**Identification of a crystal with the required effective hole mass among crystals of space group I2_12_12_1**

Among 8 crystals of space group I2_12_12_1, one with an effective hole mass of 1.067 mₑ within 0.080 mₑ is searched for. Each candidate is calculated in turn with r2SCAN using the unnamed code.

Values of band gap already calculated for the candidates are collected in the following table.

<table>
<tr><th>candidate</th><th>band gap (eV)</th></tr>
<tr><td>ZnSnAsP</td><td>0.75</td></tr>
<tr><td>AsNO</td><td>2.86</td></tr>
<tr><td>MgSnAsP</td><td>1.37</td></tr>
<tr><td>MgSiAsP</td><td>1.56</td></tr>
<tr><td>MgGeAsP</td><td>1.59</td></tr>
<tr><td>PNO</td><td>5.81</td></tr>
<tr><td>MgPbAsP</td><td>0.48</td></tr>
<tr><td>AlAgSeS</td><td>2.09</td></tr>
</table>

In choosing among the candidates, use is made of the observation that, for crystals of space group I2_12_12_1, a larger band gap mostly goes with a larger effective hole mass.

For MgSiAsP, the first candidate, the effective hole mass comes out as 0.318 mₑ. This is too low, so a crystal with a larger band gap is taken next: AsNO, with 2.86 eV. It gives 2.204 mₑ. A straight line through the last two results puts the target at a band gap of about 2.08 eV. AlAgSeS comes nearest among those left (2.09 eV) and gives 1.046 mₑ. The crystal sought is thus identified after three runs.